The effective electron mass of crystals that contain magnesium: a screening study

We search 14 crystals that contain magnesium for a crystal whose effective electron mass is 0.366 mₑ to within 0.020 mₑ. Each candidate is calculated separately with r2SCAN, using the unnamed code. The band gap of each candidate is known from earlier calculations and is listed in the table below.

```
candidate           band gap (eV)
MgAlInO4 (R3m)              3.312
MgZn4Te5 (R3m)              1.828
Mg2Cd2HgTe5 (C2)            1.512
MgZnGeSnO6 (R3)             3.137
MgS (wurtzite)              4.150
MgZrN2 (P3m1)               2.637
MgZnGe2O6 (R3)              3.813
MgPb2TeO6 (Fm-3m)           3.357
Mg3P2 (Ia-3)                1.970
NaMg2AlTe4 (I-42m)          2.871
Mg3ZrSn2O9 (P-3m1)          2.097
MgZn2Cd3O6 (P3m1)           0.455
MgHfAl2O6 (R32)             4.529
Mg3Zn3Se2S4 (P3m1)          2.339
```

For crystals that contain magnesium, earlier results suggest that the effective electron mass is mostly larger where the band gap is larger. We use this as a guide.

First, MgHfAl2O6 is calculated, with a result of 0.552 mₑ. The value is too high. MgPb2TeO6, whose band gap is smaller at 3.357 eV, comes next and gives 0.489 mₑ. We next take Mg2Cd2HgTe5, whose band gap of 1.512 eV is closest to the linear estimate of 1.069 eV from the last two results. It gives 0.136 mₑ. From a straight line through the two most recent results, the target corresponds to a band gap of about 2.714 eV. The closest remaining crystal is MgZrN2 (2.637 eV), with a result of 0.844 mₑ. A linear estimate from the last two results places the target near a band gap of 1.877 eV. The nearest remaining candidate is MgZn4Te5 (1.828 eV), which yields 0.125 mₑ. From a straight line through the two most recent results, the target corresponds to a band gap of about 2.099 eV. The closest remaining crystal is Mg3ZrSn2O9 (2.097 eV), with a result of 0.354 mₑ. That is within the tolerance, so the search ends with this crystal.